For Si3Ge3N8 (R-3m), we want the share of Ge replaced by Zr at which its mean nearest-neighbour distance equals 1.9069 Å within 0.0030 Å. Runs with PBE in Quantum ESPRESSO settle this. Calculations were possible only at 0, 33.3, 66.7 and 100 %.

We start at 33.3 %, which gives 1.8732 Å. The value is below the target. With only one run we cannot tell which direction helps, so we try 66.7 % as well, which gives 1.8903 Å. A straight line through the last two runs reaches the target at about 99 %. The nearest available setting is 100 %, which gives 1.9076 Å. The result is within the tolerance, so the search is complete after three runs in total.